The task is to find, among 10 films with (10-10) faces, a crystal whose ionisation energy is 6.262 eV within 0.050 eV. I run PBE+D3(BJ) in GPAW for one candidate after another. Before these calculations, I relaxed the crystal structures with a different method, PBEsol. Here is the band gap of each candidate, as known from previous calculations.

| candidate | crystal structure | film | band gap (eV) |
|---|---|---|---|
| ZnO(10-10) | wurtzite | 11.2 Å | 0.913 |
| KMgSb(10-10) | P6_3mc | 8.3 Å | 0.766 |
| MgO(10-10) | – | 14 Å, Mg at the surface | 2.940 |
| ZnTe(10-10) | P6_422 | 13.5 Å | 0.814 |
| HgTe(10-10) | P3_121 | 10.4 Å | 0.416 |
| Cd4TeSe3(10-10) | – | 15 Å, Te at the surface | 0.689 |
| MgSe(10-10) | wurtzite | 11.0 Å | 2.683 |
| Li2HCl(10-10) | R-3m | 5.8 Å | 4.085 |
| ZnS(10-10) | wurtzite | 9.8 Å | 2.350 |
| Mg4CdO5(10-10) | – | 14 Å, Cd at the surface | 1.528 |

Earlier results for films with (10-10) faces show that those with a larger band gap mostly have a higher ionisation energy. I use this to choose the next candidate. Starting with ZnTe(10-10), I find 4.870 eV. Since the value is too low, I move to MgSe(10-10), whose band gap is larger at 2.683 eV. The result is 6.228 eV. That fits 6.262 eV within the tolerance, and the search ends after two runs.